The formation energy of crystals of space group P4/mmm that contain iodine: a search for a wanted value

Using UPET with PET-OMat-S+D3(BJ), we calculate the formation energy of 11 crystals of space group P4/mmm that contain iodine one at a time, until one reaches −1.09 eV/atom within 0.03 eV/atom.

Before starting, it helps to recall the mean nearest-neighbour distance of the candidates, known from earlier calculations:

```
candidate  mean nearest-neighbour distance (Å)
CsNaPb2I6                                 3.41
RbKIBr                                    3.47
CsRbCa2I6                                 3.30
CsRbPb2I6                                 3.40
CsRbSn2I6                                 3.34
Na3HI2                                    2.63
CsKSn2I6                                  3.34
Rb3HI2                                    3.28
CsRbGe2I6                                 3.19
Cs3HI2                                    3.48
K3HI2                                     3.09
```

The choice is guided by what earlier results show for crystals of space group P4/mmm that contain iodine. Within this group, a larger mean nearest-neighbour distance mostly comes with a lower formation energy.

We begin with CsRbSn2I6, which gives −1.19 eV/atom. That lies below the target, so we look for a smaller mean nearest-neighbour distance. The choice is Rb3HI2, whose mean nearest-neighbour distance is 3.28 Å, and the result is −1.13 eV/atom. A linear estimate gives a mean nearest-neighbour distance of about 3.24 Å. Among the remaining candidates, CsRbGe2I6 comes closest at 3.19 Å. It gives −1.09 eV/atom. With this, the target of −1.09 eV/atom is met, and the search among the crystals ends.